Sought: the biaxial strain in the (001) plane that gives ZrAlCN (P4/mmm) a volume per atom of 11.09 Å³, within 0.02 Å³. All runs were made with PBE in the unnamed code. No settings other than -1.5, -0.75, 0, +0.75 and +1.5 % were considered in the calculations.

The first run, at +1.5 %, gives 11.52 Å³. The next run used +0.75 %, which gave 11.41 Å³. This setting was chosen on the side indicated by physics, since stretching a crystal usually gives it more volume and the preceding value was too high. A linear estimate through the last two results gives about -1.43 %. The closest available setting, -1.5 %, is used next and yields 11.10 Å³. The deviation from the target is within the tolerance. The search was therefore closed.